The search seeks, among 13 crystals that contain lutetium, one with a mean nearest-neighbour distance of 2.258 Å to within 0.050 Å, calculating each candidate in turn with MACE-MPA-0 in MACE. The candidates, with their known mean atomic mass:

| candidate | structure | mean atomic mass (u) |
|---|---|---|
| Lu2NbAlO7 | Cm | 53 |
| LuYO3 | cubic perovskite | 62 |
| LuY3Zr4Hf8 | P-6m2 | 140 |
| LuAu2 | I4/mmm | 190 |
| LuMg2 | cubic Laves | 75 |
| LuMnHg2 | P4/mmm | 158 |
| Lu4ScAl2GaO12 | R3 | 53 |
| LuAlO3 | C2/m | 50 |
| Lu2ScAlO6 | R3 | 52 |
| CsLuTi2O6 | P4/mmm | 50 |
| CaLu2ZrCu4 | R-3m | 92 |
| LuGaO3 | R-3c | 59 |
| LuTaO4 | P1 | 70 |

Earlier results for crystals that contain lutetium show that those with a higher mean atomic mass mostly have a larger mean nearest-neighbour distance, which guides the choice of candidates.

1. Starting with Lu2ScAlO6, the result is 2.023 Å.
2. Since the value is too low, LuMg2 follows, with its higher mean atomic mass of 75 u. The result is 3.157 Å.
3. A straight line through the last two results puts the target at a mean atomic mass of about 57 u. Of those left, LuGaO3 comes nearest (59 u) and gives 2.016 Å.
4. The last two results, joined by a straight line, point to a mean atomic mass near 62 u. Among those left, LuYO3 at 62 u is closest, and it gives 2.271 Å.

This meets the target of 2.258 Å within the tolerance, so the crystal is the one looked for.